Task: find the biaxial strain in the (001) plane at which the in-plane stress of MnFePd6 (P4/mmm) reaches 2.07 GPa, within 0.20 GPa. Calculations with PET-OMat-S in UPET. Runs are available only at -1.5, -0.75, +0.75 and +1.5 %.

Start at −0.75 %. Result: −1.30 GPa. The result is too low, and more stretching needs more tensile stress. That points to +0.75 %, which was run next and gives 1.11 GPa.

From a linear fit to the last two runs, target near +1.35 %. Closest setting +1.5 % gives 2.11 GPa. The result is close enough to 2.07 GPa. Search ends.

Table of runs, in the sequence in which they were carried out:

| strain (%) | in-plane stress (GPa) |
|---|---|
| −0.75 | −1.30 |
| 0.75 | 1.11 |
| 1.5 | 2.11 |